### The density of FeReAs (P-62m) as a function of pressure

The question is this. At which pressure does the density of FeReAs (P-62m) reach 13.66 g/cm³, within 0.03 g/cm³? We answer it with calculations using PBE in the unnamed plane-wave code. The available settings are limited to 0, 2.5, 5, 7.5 and 10 GPa. Other settings cannot be computed.

Our first run is at 0 GPa. It yields 13.30 g/cm³. Here the result is too low. Since pressure raises the density, we can tell where to look rather than guess. The next run uses 5 GPa, and it yields 13.56 g/cm³. A linear estimate from the last two runs puts the target at about 6.9 GPa. The closest setting we can use is 7.5 GPa, and it gives 13.68 g/cm³. This meets the target of 13.66 g/cm³ within the tolerance. The search took three runs.

For reference, all of these runs are collected in the table that follows. They appear in the order in which they were carried out.

```
pressure (GPa)  density (g/cm³)
0                         13.30
5                         13.56
7.5                       13.68
```